Finding the right strain along [0001] under uniaxial stress for a chosen density in HfTi3WC5 (R3m)

The task is to find the strain along [0001] under uniaxial stress at which HfTi3WC5 (R3m) has a density of 8.927 g/cm³, within 0.007 g/cm³, using PBEsol calculations in Quantum ESPRESSO. Not every setting is open to calculation. Runs can be carried out at 0, +1, +2 and +3 % only.

Starting at 0 %, the calculation gives 9.026 g/cm³. It is well established that stretching a crystal usually lowers its density. Given that the current value is too high, +1 % is the natural next choice, and it yields 8.978 g/cm³. The last two points, joined by a straight line, suggest about +2.1 %. Taking the nearest setting, +2 %, the result is 8.930 g/cm³. That meets the target within the tolerance, so no further runs are needed.